Which of the crystals that contain selenium has the wanted density

Aim: among 12 crystals that contain selenium, find one with a density of 6.202 g/cm³, within 0.080 g/cm³. Candidates are calculated one by one with PBEsol in SIESTA 5.4.2.

Known in advance for every candidate is its mean atomic mass, given here.

```json
[
  {"candidate": "Y2PTe2Se", "structure": "P-3m1", "mean atomic mass (u)": 90.5},
  {"candidate": "HgAl2Se4", "structure": "I-4", "mean atomic mass (u)": 81.5},
  {"candidate": "Zn3Hg3Se2S4", "structure": "P3m1", "mean atomic mass (u)": 90.3},
  {"candidate": "Cd4TeSe3", "structure": "P-43m", "mean atomic mass (u)": 101.8},
  {"candidate": "Ba2NiWSe6", "structure": "Fm-3m", "mean atomic mass (u)": 99.1},
  {"candidate": "Hg4Te2SeS", "structure": "Cm", "mean atomic mass (u)": 146.1},
  {"candidate": "Mg2Zn3Te3Se2", "structure": "R3m", "mean atomic mass (u)": 78.5},
  {"candidate": "GaIn3Se4", "structure": "Cmmm", "mean atomic mass (u)": 91.3},
  {"candidate": "Cr2Se3", "structure": "R-3", "mean atomic mass (u)": 68.2},
  {"candidate": "AlWSe2S2", "structure": "Cmmm", "mean atomic mass (u)": 72.1},
  {"candidate": "Mg3ZnCd2Se3S3", "structure": "Cm", "mean atomic mass (u)": 58.0},
  {"candidate": "KCu4Se3", "structure": "P4/mmm", "mean atomic mass (u)": 66.3}
]
```

Among crystals that contain selenium, a higher mean atomic mass has mostly gone with a higher density in earlier results. The search uses this as a guide, within crystals that contain selenium.

The search starts with AlWSe2S2, whose density comes out at 5.934 g/cm³. Since the value is too low, Mg2Zn3Te3Se2 is chosen for its higher mean atomic mass of 78.5 u. Its result is 4.644 g/cm³. Mg2Zn3Te3Se2 does not follow the guide: its result is further off. Mean atomic mass alone does not decide the matter, and the search continues. Since the value is too low, Ba2NiWSe6 is chosen for its higher mean atomic mass of 99.1 u. Its result is 6.756 g/cm³. A straight line through the two latest results meets the target at a mean atomic mass of about 93.7 u. GaIn3Se4 (91.3 u) is the nearest still untried, and it gives 6.240 g/cm³. This crystal is the one sought. The search is complete after four runs.